Selecting from crystals of space group Pmm2 by their bulk moduli

Among 8 crystals of space group Pmm2, we look for one whose bulk modulus comes to 146.97 GPa, allowing 4.00 GPa. The bulk modulus is obtained with PET-OMat-S in UPET 0.3.1, candidate by candidate.

Earlier calculations give the volume per atom of each candidate, as listed in the following table.

| candidate | volume per atom (Å³) |
|---|---|
| MnFeNi5Pd | 11.81 |
| Al4In4Sb5As3 | 30.51 |
| Fe2Ni3Pd2Ru | 12.68 |
| Zn3Ga2Ag3 | 16.63 |
| Al5GaAs5P | 23.10 |
| Ga6Sb5P | 28.32 |
| Mg2Hg2Te3S | 32.69 |
| Ag2AuIr | 16.79 |

In the search that follows, one guide is the trend seen earlier for crystals of space group Pmm2: where the volume per atom is larger, the bulk modulus is mostly lower. The first candidate is Mg2Hg2Te3S, whose bulk modulus comes out at 36.30 GPa. Being too low, the value points to a smaller volume per atom. Accordingly, Zn3Ga2Ag3 (16.63 Å³) is calculated next, giving 71.34 GPa. This is too low, so a crystal with a smaller volume per atom comes next: MnFeNi5Pd, with 11.81 Å³. It gives 164.61 GPa. Drawing a straight line through the last two points, one expects the target at a volume per atom of roughly 12.72 Å³. The nearest remaining crystal is Fe2Ni3Pd2Ru, with 12.68 Å³, which yields 144.99 GPa. That matches the target of 146.97 GPa within the tolerance, so this is the crystal that was looked for.